# Searching crystals of four elements for a wanted density

Using VASP with PBE, I went through 13 crystals of four elements one at a time to find one with a density of 9.11 g/cm³, within 0.20 g/cm³. Each candidate's mean atomic mass is already available. The list:

| candidate | structure | mean atomic mass (u) |
|---|---|---|
| K2La2Sb2O | Imm2 | 88 |
| Mg6Zn2CN | P4/mmm | 30 |
| CoCu2AuSn4 | P3m1 | 107 |
| CsLuTi2O6 | P4/mmm | 50 |
| La2TlCdAg4 | P4/mmm | 128 |
| Ti3V3Si2Ge | P-62m | 47 |
| TaVIn2O8 | Amm2 | 49 |
| ZrSi2GeO8 | R3m | 29 |
| LiCrSeS | R3m | 42 |
| Co2Ni8PdPt | Pm | 74 |
| ZrHfNi2Sn2 | R3m | 104 |
| ZrTi2Pb3O9 | P4/mmm | 64 |
| Mg3Cd3Se5S | P3m1 | 70 |

Among crystals of four elements, a higher mean atomic mass has mostly gone with a higher density in earlier results, so the search uses that as a guide. The first run is for Ti3V3Si2Ge: 5.30 g/cm³. The result is below the target, so the next candidate should have a higher mean atomic mass. K2La2Sb2O has 88 u and comes out at 4.71 g/cm³. Against the rule of thumb, K2La2Sb2O moved away from the target. Mean atomic mass is a guide, not the whole story. Since the value falls short of the target, CoCu2AuSn4 is chosen next for its higher mean atomic mass of 107 u. Result: 9.06 g/cm³. This result fits, so this crystal is the answer and the search ends.